**On the strain along [0001] under uniaxial stress required for a prescribed minimum direct gap of LiSbTe2 (P-3m1)**

We determine the strain along [0001] under uniaxial stress at which the minimum direct gap of LiSbTe2 (P-3m1) reaches 0.76 eV to within 0.01 eV, using vdW-DF-cx calculations performed with SIESTA 5.4.2. Runs could be performed exclusively at -3, -2, -1 and 0 %, and no intermediate settings were considered.

The search starts at 0 % and returns 0.80 eV. A result that is too high at the outermost setting leaves only one direction open. The subsequent run therefore used −2 %, for which the value was 0.68 eV.

A linear estimate based on the last two runs places the target near −0.7 %. The closest available setting is −1 %, which yields 0.74 eV. Results for the neighbouring settings −1 % and 0 % lie on either side of the target of 0.76 eV, and neither is within the tolerance. The best available setting is thus −1 %, which gives 0.74 eV. Interpolating linearly between the two results yields an estimate of about −0.7 %.

All runs described above are collected in the table below, in chronological order.

```
strain (%)  minimum direct gap (eV)
0                              0.80
−2                             0.68
−1                             0.74
```